Which of the 10 crystals of space group P-3m1 has an effective electron mass of 0.440 mₑ, to within 0.020 mₑ? Calculations with r2SCAN+rVV10 in VASP answer this, taking one candidate at a time. For each candidate, the minimum direct gap is available from earlier calculations. The values are these:

| candidate | minimum direct gap (eV) |
|---|---|
| Rb2Al2Sb2O7 | 4.0 |
| K2Al2Sb2O7 | 3.9 |
| In2Ge2S5 | 0.9 |
| CdZnS2 | 1.8 |
| Cs2Al2Sb2O7 | 4.0 |
| LaYAl2O6 | 4.4 |
| Ge2Sb2Se5 | 0.3 |
| GeAs4Te6S | 0.4 |
| GeSnS4 | 1.4 |
| PtSnS4 | 1.8 |

Rule from earlier results, limited to crystals of space group P-3m1: a larger minimum direct gap mostly goes with a larger effective electron mass. This rule guides the choice. The first run, on Rb2Al2Sb2O7, yields 0.681 mₑ. Too high. Next: PtSnS4, with a smaller minimum direct gap (1.8 eV). Result: 0.448 mₑ. The tolerance is met, and this crystal is the one looked for. The search took two runs.